**Finding the biaxial strain in the (10-10) plane that gives CdHgS2 (P3m1) a target volume per atom**

For CdHgS2 (P3m1), the volume per atom should come to 24.42 Å³, within 0.07 Å³. Calculations with Stillinger-Weber in LAMMPS 22 Jul 2025 determine the biaxial strain in the (10-10) plane needed. Calculations are available only at the following settings: -3.6, -2.4, -1.2 and 0 %.

The search begins at -2.4 %, with a result of 24.25 Å³.

So far the result is too low. It is known that stretching a crystal usually gives it more volume. The search therefore continues with -1.2 % and obtains 24.61 Å³. The search ends without a match. Settings -2.4 % and -1.2 % are neighbours, and their results enclose the target of 24.42 Å³, yet both miss the tolerance. Closest is -2.4 % at 24.25 Å³. Linear interpolation places the target near -1.8 %.